We want to know at which biaxial strain in the (001) plane the volume per atom of NbAs (I4_1md) comes to 17.855 Å³, give or take 0.004 Å³. The calculations were done with CHGNet 0.3.0 in the chgnet package. Keep in mind that we can run it at -2.4, -1.2, 0, +1.2 and +2.4 %, and at no other setting.

At 0 %, the first calculation gave 17.866 Å³.

The value so far is too high. Since stretching a crystal usually gives it more volume, the next setting belongs on the side that corrects this, so I tried -1.2 %, which gives 17.848 Å³. Neither -1.2 % nor 0 % gives a result within the tolerance, although they are neighbouring settings and 17.855 Å³ lies between their results. Of the two, -1.2 % comes closest, at 17.848 Å³. Drawing a straight line between the two results puts the target at about -0.7 %.